The question was which of 12 crystals of space group P2_1 had a formation energy of -1.4482 eV/atom, within 0.0600 eV/atom. We calculated the formation energy one candidate at a time, with PBE in Quantum ESPRESSO 7.5. The table below gave the mean nearest-neighbour distance for every candidate, taken from earlier calculations.

| candidate | mean nearest-neighbour distance (Å) |
|---|---|
| Al2GaAsN2 | 2.02 |
| GaFe2Sb | 2.50 |
| Co2SbAsS2 | 2.34 |
| CoPdSi2 | 2.40 |
| Al2GaPN2 | 2.00 |
| CoIrSi2 | 2.37 |
| TiGeAs2O | 2.07 |
| Co3NiSi4 | 2.33 |
| CoRuSn2 | 2.64 |
| AlPO4 | 1.57 |
| KBiP2Se6 | 2.39 |
| CsBiP2Se6 | 2.42 |

For crystals of space group P2_1, earlier results suggested that when the mean nearest-neighbour distance was larger, the formation energy was mostly higher too. That steered the choice. We picked CoIrSi2 to start with, and it came out at -0.5723 eV/atom. To bring the value down, the next pick had a smaller mean nearest-neighbour distance. It was Al2GaPN2, whose mean nearest-neighbour distance was 2.00 Å, and the result was -0.7596 eV/atom. It was too high, so we went for a crystal with a smaller mean nearest-neighbour distance. That was AlPO4, at 1.57 Å, and it came out at -2.6162 eV/atom. So this is where the search ended. From the results so far and the rule we followed, the crystal we wanted should have had a mean nearest-neighbour distance between 1.57 Å and 2.00 Å, but none of the untried candidates fell in that range. The closest we got was Al2GaPN2, at -0.7596 eV/atom, and that was after three runs.